## Setting the density of In2TeS4 (I4/m) through the share of Te replaced by Se

The density of In2TeS4 (I4/m) is to be brought to 4.32 g/cm³, within 0.01 g/cm³. The required share of Te replaced by Se is found by runs with r2SCAN, done in VASP 6.6.1. Only the settings 0, 33.3, 66.7 and 100 % are available for runs.

The first run is made at 33.3 %. It gives 4.28 g/cm³.
The value is too low. Which way to go cannot be told from one run. A second run at 100 % gives 4.19 g/cm³.
The target is placed at about 4 % by a straight line through the last two runs. The run at 0 %, the nearest setting, gives 4.32 g/cm³.
The target of 4.32 g/cm³ is therefore reached within the tolerance. The search stops here.

All runs described above are listed below in the order in which they were made.

| share replaced (%) | density (g/cm³) |
|---|---|
| 33.3 | 4.28 |
| 100 | 4.19 |
| 0 | 4.32 |